Among 9 crystals that contain carbon, one is sought whose density of states near the Fermi level is 0.329 states/eV per atom within 0.008 states/eV per atom. Calculations with optB88-vdW in CP2K 2026.2 are run on one candidate after another. The crystal structures were relaxed beforehand with r2SCAN+rVV10.

The candidates and their known mean atomic mass are as follows.

| candidate | mean atomic mass (u) |
|---|---|
| Ti2CS2 (I4/mmm) | 34 |
| SiPbC2 (Pmm2) | 65 |
| GePbC (P-3m1) | 97 |
| GeSnC (P-3m1) | 68 |
| Sn2CS2 (I4/mmm) | 63 |
| HfSiC2 (Pmm2) | 58 |
| SiSnC2 (Pmm2) | 43 |
| SiGeC (P-3m1) | 38 |
| Hf2CS2 (I4/mmm) | 87 |

The choice is guided by earlier results for crystals that contain carbon. There, crystals with a higher mean atomic mass mostly had a lower density of states near the Fermi level.

First up is GePbC, with a density of states near the Fermi level of 0.154 states/eV per atom. That is below the target. A crystal with a lower mean atomic mass should help, so Sn2CS2 (63 u) is next, giving 0.275 states/eV per atom. By a linear estimate, the target needs a mean atomic mass of about 48 u. Among the remaining crystals, SiSnC2 is closest at 43 u. Its result is 0.324 states/eV per atom. This crystal meets the target, and we stop.